**Searching crystals of space group Pm for a wanted density**

Among 13 crystals of space group Pm, we looked for one with a density of 6.83 g/cm³, within 0.30 g/cm³. The density was calculated with PET-OMAD-S in UPET, candidate by candidate. The mean atomic mass did not need calculating. It was known for all candidates, as follows.

```
candidate     mean atomic mass (u)
WSiC2                        58.99
Pt3WSi4                     110.18
Hf2GeN4                      69.38
Nb2PtIrMo4                  119.61
ZrHfPd2Si4                   74.36
NiPd2PtSi4                   72.37
ScVSiGe                      49.15
AlGaIn2Sb3As                 95.82
AlB5Sb3N3                    40.69
GaAl3N4                      25.84
Al2In2CdHgO8                 51.76
In4As3P                      89.38
Al10Co3PtRh                  49.64
```

For crystals of space group Pm, earlier data linked mean atomic mass and density. A higher mean atomic mass mostly came with a higher density. That guided which candidate we tried. A first calculation on AlB5Sb3N3 gave a density of 4.54 g/cm³. Too low. The next candidate needed a higher mean atomic mass. WSiC2 had 58.99 u and gave 8.46 g/cm³. Fitting a straight line to the last two results gave a mean atomic mass of about 51.38 u. The next run was on Al2In2CdHgO8, with 51.76 u. The value was 6.97 g/cm³. This was the one. It met the target of 6.83 g/cm³, and the search ended after three runs.